### Finding the biaxial strain in the (0001) plane that gives Al2GaInO6 (R3) the wanted band gap

We looked for the biaxial strain in the (0001) plane at which the band gap of Al2GaInO6 (R3) comes to 2.74 eV, give or take 0.01 eV. All runs were done with PBE in VASP 6.6.1. We only have calculations at -0.5, 0, +0.5 and +1 %, so those are the settings to choose from.

We start at 0 %, which gives 2.87 eV. The target is lower than that, but one point isn't enough to know which way to go. A run at +1 % gives 2.75 eV. That is within the tolerance, so the search stops here.